# Search among crystals that contain zirconium for a specified formation energy

Using VASP with PBEsol, the formation energy is calculated for candidates from 8 crystals that contain zirconium, one at a time, until one reaches -0.439 eV/atom within 0.100 eV/atom.

Earlier calculations give the following values of mean nearest-neighbour distance for the candidates.

```
candidate    structure  mean nearest-neighbour distance (Å)
Zr2AgC        P6_3/mmc                               2.4636
Zr2NbN3            P-6                               2.1734
ZrTi3Si2Ge2         Pm                               2.5267
ZrSnPb2Se6          Cm                               2.5955
ZrTaCl6          Fm-3m                               2.4046
ZrHfNb2O8        I-42m                               2.0482
Zr2HfTiO8          R3m                               2.1229
ZrNb3Si4          Pmmm                               2.6057
```

For crystals that contain zirconium, previous results indicate that the formation energy is mostly higher where the mean nearest-neighbour distance is larger, and the search makes use of this.

Zr2HfTiO8 is taken first, and its formation energy is -3.381 eV/atom. The value falls short of the target, so the next candidate should have a larger mean nearest-neighbour distance. ZrNb3Si4, at 2.6057 Å, gives -0.454 eV/atom. This meets the target of -0.439 eV/atom to within tolerance, and the search among the crystals ends.